Given 11 crystals of space group P4/mmm, we look for one whose density equals 6.36 g/cm³ within 0.20 g/cm³, calculating candidates one by one with PBE in VASP.

The candidates and their known mean atomic masses:

| candidate | mean atomic mass (u) |
|---|---|
| BaCaCd2O4 | 58.3 |
| PdPt | 150.8 |
| Sr3HfTi2O9 | 45.4 |
| NbSn2SbO6 | 54.8 |
| AlGa3 | 59.0 |
| CdCuPb2O4 | 81.8 |
| LiZr2PO6 | 31.6 |
| Mn2PdRh | 79.8 |
| LiNb2BiO6 | 49.8 |
| MnNi9Pt2 | 81.1 |
| Ni2IrRuSi8 | 52.9 |

In earlier results for crystals of space group P4/mmm, crystals with a higher mean atomic mass mostly have a higher density. This rule, which applies to crystals of space group P4/mmm, directs the search.

1. The first run concerns Ni2IrRuSi8 and gives 6.12 g/cm³.
2. The result is below target, so a higher mean atomic mass is called for. NbSn2SbO6 has 54.8 u and comes out at 6.35 g/cm³.

The search therefore ends with this crystal.